I wanted to find the biaxial strain in the (10-10) plane at which Ga2TeS (R-3m) has a strain normal to the plane of 1.30 %, give or take 0.20 %, and used PET-OMat-S in UPET to get there. My runs are limited to -1, -0.5, +0.5 and +1 %, with nothing in between.

First I tried +0.5 %. That gives -0.84 %. The current value is too low. I went to -1 % because a crystal that is stretched in a plane usually gets thinner across it, and that run returned 2.97 %. A straight line through the last two runs reaches the target at about -0.34 %. The nearest setting I can use is -0.5 %, which gives 1.39 %. That falls inside the tolerance, and the search took three runs in total.